It is to be determined at which biaxial strain in the (001) plane the volume per atom of Ti2Pd (I4/mmm) is 15.901 Å³, with a tolerance of 0.020 Å³. MACE-MPA-0 calculations in MACE 0.3.16 are used for this. For this question, results can be obtained at -1.5, -0.75, 0, +0.75 and +1.5 % only.

A first run was made at 0 %, giving 15.994 Å³. Because stretching a crystal usually gives it more volume, a value that is too high indicates on which side the next setting should lie. The run is therefore made with -0.75 %. It gives 15.912 Å³. This agrees with the target of 15.901 Å³ within the tolerance. The search is therefore completed, after two runs.